At which pressure the minimum direct gap of Cl (Cmce) comes to 5.583 eV, within 0.070 eV, is settled here by calculations with evGW0@r2SCAN in VASP 6.6.1. Relaxed structures were taken from a prior step with HSE06+D3. Within this work, runs are possible at 0, 1.5, 3 and 6 GPa and at no other settings.

The first run, at 3 GPa, gives 5.962 eV. One run does not reveal in which direction a lower value lies, so a second run is made at 6 GPa. The result is 5.561 eV. The tolerance is satisfied at this point, which concludes the search. Interpolating between the runs gives about 5.84 GPa as the setting for exactly 5.583 eV.